### Finding a crystal with the wanted minimum direct gap among crystals of space group Pm that contain sulfur

Among 10 crystals of space group Pm that contain sulfur, we want one whose minimum direct gap comes to 1.58 eV, within 0.03 eV. Calculations run one candidate at a time with HSE06@PBE in GPAW. Before these calculations, all structures were relaxed with r2SCAN+rVV10. The following table gives the known mean atomic mass of each candidate.

```
candidate   mean atomic mass (u)
W4TeSe3S4                  102.3
Ge3PbS4                     69.2
Pb4Te2SeS                  149.4
GeSnSeS                     75.6
Sn4Te2SeS                  105.1
Mo4Te4Se3S                  96.9
PtSnSe2S2                   89.3
Mo4TeSe3S4                  73.0
Ge2SeS                      64.1
Ge2Sn2Se3S                  81.5
```

Past results for crystals of space group Pm that contain sulfur point the way: a higher mean atomic mass has mostly come with a smaller minimum direct gap, and the choice follows from that.

The search begins with Ge2Sn2Se3S. Its minimum direct gap is 1.50 eV. That is too low, so a crystal with a lower mean atomic mass is next: GeSnSeS, whose mean atomic mass is 75.6 u. It gives 1.39 eV. The result for GeSnSeS moved away from the target, against the rule of thumb, so the mean atomic mass is clearly not all that counts. We carry on with the search. A value below the target calls for a crystal with a lower mean atomic mass. The choice falls on Ge3PbS4 (69.2 u), which yields 1.84 eV. A straight line through the last two results puts the target at a mean atomic mass of about 72.9 u. Of the candidates left, Mo4TeSe3S4 comes nearest (73.0 u), and it gives 1.59 eV. That fits the target of 1.58 eV, so this crystal is the answer.